**Pressure and the volume per atom of TiBiO3 (cubic perovskite): locating a target value**

Find the pressure for which the volume per atom of TiBiO3 (cubic perovskite) equals 11.97 Å³, within 0.02 Å³. The calculations use PBEsol and run in GPAW 26.7.0. The allowed settings are 0, 2, 4 and 8 GPa. We cannot run a calculation at any other setting.

Start with 0 GPa. The calculation returns 12.09 Å³. We have a value that is too high. It is known that pressure lowers the volume per atom. This points to 2 GPa as the next setting. That run gives 11.97 Å³. At 2 GPa we get 11.97 Å³. This is close enough to 11.97 Å³. In total we made two runs.